### Thickness of a film with (010) faces as a route to a target ionisation energy in AlGa2N3 (Imm2)

To find the thickness of a film with (010) faces that brings the ionisation energy of AlGa2N3 (Imm2) to 5.716 eV within 0.001 eV, runs with revPBE in GPAW are made at several settings. The structures used here had been relaxed beforehand with PBE. Runs could be performed at 4.8, 9.5, 14.3 and 19.1 Å and at no other settings.

Starting at 14.3 Å, the value obtained is 5.719 eV. The value exceeds the target, and with only one run the direction is unknown. A second run at 19.1 Å gives 5.725 eV.

On the opposite side, at 4.8 Å, the value becomes 5.227 eV, the previous step having gone the wrong way. With the target bracketed by the runs at 4.8 Å and 14.3 Å, the next choice is 9.5 Å. It gives 5.717 eV. That result is within the tolerance, and no further runs were needed.

In the table that follows, the runs discussed above are given in chronological order.

| thickness (Å) | ionisation energy (eV) |
|---|---|
| 14.3 | 5.719 |
| 19.1 | 5.725 |
| 4.8 | 5.227 |
| 9.5 | 5.717 |